For Sc4InN5 (C2/m), the strain along [100] under uniaxial stress is sought at which the density equals 5.058 g/cm³ to within 0.006 g/cm³. Each run uses PET-OMat-S in UPET. Calculations are available only at -2, -1, 0, +1 and +2 %.

The first run, at 0 %, gives 5.122 g/cm³. It is known that stretching a crystal usually lowers its density. With the value so far too high, the search moves to +2 %, which yields 5.059 g/cm³. This run is within the tolerance, and the search concludes after two runs.